## Selecting from crystals that contain zirconium by mean nearest-neighbour distance

Among 11 crystals that contain zirconium, we seek one with a mean nearest-neighbour distance of 2.4146 Å ± 0.0200 Å, computing candidates in turn with SevenNet-0 using SevenNet 0.13.0.

For guidance, the mean atomic mass of each candidate is listed:

| candidate | mean atomic mass (u) |
|---|---|
| ZrHfO4 (Pban) | 55.6 |
| Sr2ZrHfO6 (Fm-3m) | 54.1 |
| ZrNi2Sb (Heusler) | 82.6 |
| ZrHfRe2Si2 (P-62m) | 116.4 |
| ZrHfAlN3 (Imm2) | 56.5 |
| SrZrO3 (Cm) | 45.4 |
| Zr2CS (P6_3/mmc) | 56.6 |
| Zr2HfSiO8 (C222) | 43.1 |
| RbLaZrHfO6 (Cm) | 59.0 |
| ZrHf2Pb3O9 (Cmmm) | 80.9 |
| ZrHf2TiS8 (I-42m) | 62.7 |

Earlier results for crystals that contain zirconium show that a higher mean atomic mass mostly goes with a larger mean nearest-neighbour distance, which guides the choice. The first candidate, ZrHf2TiS8, gives 2.4781 Å. The result exceeds the target. Next is Zr2CS, with a lower mean atomic mass of 56.6 u, which yields 2.4265 Å. Zr2CS satisfies the target of 2.4146 Å, giving 2.4265 Å.